The aim is to find, among 9 films that contain gallium, one with an electron affinity of 4.07 eV, within 0.05 eV. Candidates are calculated one by one with PBEsol+D3 in SIESTA 5.4.2. All calculations use structures previously relaxed with PBEsol.

The table lists the band gap for each candidate, taken from earlier calculations.

\begin{tabular}{lrrr}
\hline
candidate & crystal structure & film & band gap (eV) \\
\hline
Ga2AsP(100) & P-4m2 & 5.9 Å & 0.2 \\
AlGaAg2As2I2(100) & C2 & 15.3 Å & 0.6 \\
Ga2SbAs(110) & – & 9 Å, As at the surface & 0.7 \\
GaInO3(001) & C2/m & 11.8 Å & 0.5 \\
GaSb(11-20) & wurtzite & 8.6 Å & 1.0 \\
Ga5As3P2(11-20) & R3m & 3.9 Å & 1.7 \\
GaBiO3(11-20) & R3c & 11.0 Å & 2.3 \\
LaGaO3(11-20) & R-3c & 11.1 Å & 2.7 \\
GaN(110) & zinc blende & 6.4 Å & 1.7 \\
\hline
\end{tabular}

Within films that contain gallium, earlier results indicate that the electron affinity is mostly smaller where the band gap is larger. This guides which candidate comes next.

The first run, on GaInO3(001), yields 5.90 eV. Since the result lies above the target, LaGaO3(11-20) comes next, with a larger band gap of 2.7 eV. Its value is 3.49 eV. A linear estimate gives a band gap of about 2.2 eV for the target. Among those left, GaBiO3(11-20) with 2.3 eV is closest, and its value is 4.09 eV. This crystal fits the target, and no further candidates are needed.